### Control of the lattice parameter a of TaNbN2 (P3m1) by pressure

At which pressure does the lattice parameter a of TaNbN2 (P3m1) reach 3.126 Å, within 0.003 Å? We answer this with r2SCAN calculations in VASP. The accessible settings are restricted to 0, 2.5, 5 and 10 GPa.

The run at 0 GPa returns 3.157 Å. The value is too high. Since pressure usually shortens the lattice parameters, the next setting is 5 GPa, which gives 3.128 Å. With this result within tolerance, the search for 3.126 Å ends.